### Which of the films that contain selenium has the wanted ionisation energy

The task: among 13 films that contain selenium, find one with an ionisation energy of 5.912 eV, within 0.070 eV. Each candidate is calculated in turn with PBEsol in CP2K. Structure relaxation was done separately, with r2SCAN. Earlier calculations give the band gap of each candidate. The table lists them.

```
candidate,crystal structure,film,band gap (eV)
Zn3TeSeS(100),Imm2,6.1 Å,1.439
SnPb2Se3(11-20),P-3m1,8.6 Å,0.774
Cd2SeS(11-20),R-3m,3.9 Å,1.031
ZnSe(10-10),P6_3mc,6.9 Å,1.571
LuAgSe2(001),P2_12_12_1,20.1 Å,1.214
Zn4SeS3(11-20),P3m1,7.7 Å,2.444
Al2Se3(010),Cc,10.0 Å,1.729
KSeCN(010),Pbcm,16.7 Å,3.607
Pb6Te5Se(10-10),P-3m1,3.9 Å,0.426
LaCuSeO(100),P4/nmm,4.0 Å,1.147
SnPbTeSe(11-20),R3m,4.4 Å,1.075
Zn3SeS2(11-20),P3m1,7.7 Å,2.181
Mg3SnPb2Se6(010),C2/m,12.4 Å,0.743
```

We can use a trend here. Earlier results for films that contain selenium show that the ionisation energy is mostly higher where the band gap is larger. This points to the next candidate. First up: Cd2SeS(11-20), with an ionisation energy of 5.282 eV. Too low. We move to a larger band gap and pick Al2Se3(010) (1.729 eV). The result is 5.860 eV. This is within the tolerance. It is the crystal we were looking for.